Our target is a transverse speed of sound of 3.9 km/s, within 0.1 km/s, among 11 crystals of space group Pmm2 that contain nickel. The transverse speed of sound is calculated one crystal at a time with MACE-MPA-0 in MACE 0.3.16.

We start from the known mean atomic mass of each candidate:

```
candidate	mean atomic mass (u)
Ti2Al3Ni	39
Co6NiRh	64
Co2NiRh	70
Fe2Ni6Pd3Pt	82
CoNi6Pd	65
Fe3CoNi4Pd4	74
NiRu3	90
Co6NiRu	64
Fe2Ni4PdPt	81
NiCu4PdSn2	82
CoNi6Pt	76
```

Among crystals of space group Pmm2 that contain nickel, a higher mean atomic mass mostly goes with a lower transverse speed of sound, according to earlier results. That helps us pick the next candidate. First up is Fe3CoNi4Pd4, with a transverse speed of sound of 3.0 km/s. Since the result is below the target, we pick Ti2Al3Ni, with a lower mean atomic mass of 39 u. Result: 3.9 km/s. Close enough to 3.9 km/s. This crystal is the one we were after.